Using GPAW 26.7.0 with PBE0@PBE, I went through 15 films that contain strontium one at a time to find one with an ionisation energy of 8.7 eV, within 0.3 eV. Before these calculations, the structures had been relaxed with PBE.

The table lists the band gap of each candidate, known from previous calculations.

```
candidate,crystal structure,film,band gap (eV)
Sr3Ca2PbCl12(11-20),–,"8 Å, Ca at the surface",6.05
SrMg2N2(11-20),P-3m1,7.3 Å,2.30
SrPbCl4(11-20),R-3m,7.5 Å,5.52
Sr2HfO4(010),Pbam,15.5 Å,4.99
SrCaTeS(11-20),R3m,6.6 Å,2.83
BaSrS2(001),–,"12 Å, Ba at the surface",3.92
Sr2ClF3(11-20),R3m,8.3 Å,7.14
SrCa2Cl2F4(110),–,"10 Å, Cl at the surface",7.58
Sr2NF(11-20),R-3m,7.6 Å,2.10
SrMoO4(001),I4_1/a,12.2 Å,6.21
SrCa2F6(110),–,"10 Å, F at the surface",9.24
Sr3Hg2PbCl12(11-20),–,"8 Å, Hg at the surface",4.27
NaSrP(10-10),P-62m,20.0 Å,1.87
SrS(110),rock salt,10.7 Å,3.64
SrI2(001),Pnma,17.0 Å,4.62
```

Earlier results for films that contain strontium show that those with a larger band gap mostly have a higher ionisation energy as well. That guides which candidate to try. I started with Sr3Hg2PbCl12(11-20), which gives an ionisation energy of 7.6 eV. The result is below the target, so the next candidate should have a larger band gap. SrPbCl4(11-20) has 5.52 eV and comes out at 7.7 eV. Too low. Going to a larger band gap, I picked SrMoO4(001) (6.21 eV), which gives 8.8 eV. This crystal fits the target of 8.7 eV. The search ends here.